Selection of crystals that contain silver by minimum direct gap

The objective is to find, among 13 crystals that contain silver, a crystal whose minimum direct gap is 1.051 eV within 0.080 eV. Each candidate is calculated separately with AM05 in SIESTA.

The table below lists the formation energy of each candidate, as known from earlier calculations.

```
candidate    structure  formation energy (eV/atom)
YAgTeS            Pmm2                      -1.056
AgSbSe2           P3m1                       0.013
AgPbI3            Cmcm                      -0.614
AgAsO2              C2                      -0.675
Na3Ag2Cl5         C2/m                      -1.308
Sr2InAgO4       P4/mmm                      -1.821
LiAl2AgTe4         I-4                      -0.458
AgSbO2            C2/m                      -0.712
Ag4SiGeS6           P1                      -0.318
NaAl2AgTe4         I-4                      -0.429
AgAsO2            C2/m                      -0.597
Mg2GaAgTe4       I-42m                      -0.482
Ag2SnBr4Cl2     I4/mmm                      -0.387
```

Among crystals that contain silver, a higher formation energy has in earlier results mostly gone with a smaller minimum direct gap. The choice of candidates is guided accordingly. Starting with AgSbO2, the calculation yields a minimum direct gap of 1.678 eV. The result lies above the target, so Ag4SiGeS6 is taken next because of its higher formation energy of -0.318 eV/atom. It gives 0.747 eV. The linear estimate based on the last two results corresponds to a formation energy of approximately -0.447 eV/atom. The next candidate is therefore LiAl2AgTe4, with -0.458 eV/atom, which gives 1.895 eV. A straight line through the last two results puts the target at a formation energy of about -0.355 eV/atom. Of the remaining candidates, Ag2SnBr4Cl2 comes nearest (-0.387 eV/atom), and it gives 1.096 eV. This crystal matches the target of 1.051 eV within the tolerance. The search ends after four runs.